The mean nearest-neighbour distance of FeCoCuPd (Pmmm) as a function of biaxial strain in the (001) plane

To establish the biaxial strain in the (001) plane that gives FeCoCuPd (Pmmm) a mean nearest-neighbour distance of 2.48 Å, within 0.01 Å, a series of PBEsol calculations is run in VASP. Calculations are available only at -3, -1.5, 0, +1.5 and +3 %.

The search begins at 0 %, where the result is 2.52 Å.

So far the result is too high. It is known that stretching a crystal usually moves its atoms apart. The search therefore moves to -1.5 %, and the result there is 2.48 Å.

This lies within the tolerance, and no further runs are required.